At which biaxial strain in the (001) plane does the density of SiC3 (P-4m2) reach 3.250 g/cm³, within 0.010 g/cm³? We answer this with PBEsol calculations in VASP. The settings available for the runs are -2, -1, 0, +1 and +2 %, and no others.

The first run, at 0 %, gives 3.350 g/cm³.

Because stretching a crystal usually lowers its density and the current value is too high, the next setting to try is +2 %. This yields 3.247 g/cm³.

That is within the tolerance, and the search ends after two runs.